**Which of the films with (100) faces has the wanted ionisation energy**

The question here is which of 12 films with (100) faces has an ionisation energy of 7.2 eV, within 0.2 eV. The ionisation energy is calculated with PBEsol in GPAW, one candidate at a time. Earlier calculations provide the mean nearest-neighbour distance for all candidates. They are collected here.

```
candidate	crystal structure	film	mean nearest-neighbour distance (Å)
Zn2GeSn2O8(100)	C2/m	10.4 Å	1.937
SiGeO4(100)	P-42_1m	4.3 Å	1.752
Al2GaAs3(100)	I-4m2	4.0 Å	2.404
K3AuGe4(100)	Pmmn	13.1 Å	2.787
GeTe(100)	–	12 Å, Ge at the surface	2.748
HfTiO4(100)	P2_1	9.7 Å	1.946
LiSbTe2(100)	P-42_1m	11.0 Å	2.906
Zn2HgSe3(100)	Imm2	6.1 Å	2.433
AlFeF5(100)	Immm	9.0 Å	1.819
Sr2Li2TeC(100)	Pmn2_1	4.1 Å	2.411
TaBiTe4(100)	Pmn2_1	7.7 Å	2.707
GaInS2(100)	Pmn2_1	5.7 Å	2.350
```

The choice is guided by what earlier results show for films with (100) faces: where the mean nearest-neighbour distance is larger, the ionisation energy is mostly lower. The search begins with Sr2Li2TeC(100), and the result is 2.2 eV. Since the value falls short of the target, SiGeO4(100) was taken next because of its smaller mean nearest-neighbour distance of 1.752 Å. The result is 8.7 eV. A linear estimate from the last two results points to a mean nearest-neighbour distance of about 1.904 Å. The closest candidate left is Zn2GeSn2O8(100), at 1.937 Å. It gives 7.3 eV. This crystal is the one the search was for. It took three runs to find it.